The target is a lattice parameter a of 4.674 Å for FeSi (P2_13), within 0.010 Å, and the variable to adjust is the share of Si replaced by Ge. Each run was a calculation with MACE-MPA-0 in MACE. Only a fixed set of settings was available for the calculations, namely 0, 12.5, 50, 75 and 100 %, so the answer has to be one of these.

Starting at 12.5 % gives a value of 4.445 Å. The value is below the target, but with only one result the direction is unclear, so I tried 75 % next, which gives 4.609 Å.

The last two runs, joined by a straight line, point to about 100 %. At 100 %, the closest setting to that, the value is 4.673 Å. As this falls within the tolerance, no further runs were needed.